The question is which of 13 single layers has an effective electron mass of 0.57 mₑ, within 0.04 mₑ. The effective electron mass is calculated with r2SCAN in the unnamed plane-wave code, one candidate after the other. For each candidate, the band gap is known from earlier calculations. The table shows these values.

\begin{tabular}{lr}
\hline
candidate & band gap (eV) \\
\hline
Zr3SnS8 & 0.4 \\
Sn2PNCl2 & 1.0 \\
SiSn3Se4S4 & 1.0 \\
PbSeO3 & 4.3 \\
ScBiSb2Se6 & 1.1 \\
PbBi2Te4 & 1.3 \\
Ta2MoO8 & 2.2 \\
SiSnSe2S2 & 0.6 \\
PbSb2Te4 & 1.0 \\
TaVMoO8 & 1.8 \\
ScBiSb2Te6 & 1.1 \\
ZrS3 & 1.5 \\
Sn2SbPCl2 & 1.1 \\
\hline
\end{tabular}

For single layers, earlier results link the two properties. Those with a larger band gap mostly have a larger effective electron mass. The next candidate is chosen on this basis.

First candidate: SiSnSe2S2. Result: 0.21 mₑ.

This is too low. So a crystal with a larger band gap is next: ZrS3, with 1.5 eV. It gives 0.56 mₑ.

This crystal meets the target of 0.57 mₑ. The search ends here.